We calculate the mean nearest-neighbour distance of 14 crystals that contain aluminium one by one with PBE in VASP 6.6.1 until one reaches 2.94 Å within 0.04 Å. Each candidate comes with a known mean atomic mass, listed below.

\begin{tabular}{lrr}
\hline
candidate & structure & mean atomic mass (u) \\
\hline
Al2CoO4 & spinel & 25 \\
VAlO4 & Cmmm & 24 \\
Nb2AlC & R-3m & 56 \\
ZnAlInO4 & Imma & 39 \\
SrAl3Ga & Cmme & 48 \\
AlPt & P4/mmm & 111 \\
Al2Pb & Immm & 87 \\
Al2S3 & C2/m & 30 \\
AlGa2Sb2As & Cm & 81 \\
Ti2AlGa & P4/mmm & 48 \\
Al4SbAs2N & Pm & 49 \\
SrAlCdSi2 & P3m1 & 57 \\
LaTa2AlO8 & Cm & 55 \\
AlCu & P4/nmm & 45 \\
\hline
\end{tabular}

The choice follows a trend from earlier results for crystals that contain aluminium: where the mean atomic mass is higher, the mean nearest-neighbour distance is mostly larger.

The search begins with ZnAlInO4. Its mean nearest-neighbour distance is 1.99 Å.

Too low. We therefore turn to Al2Pb, whose mean atomic mass is higher at 87 u, and obtain 2.92 Å.

This crystal is the one the search looks for, so it ends here.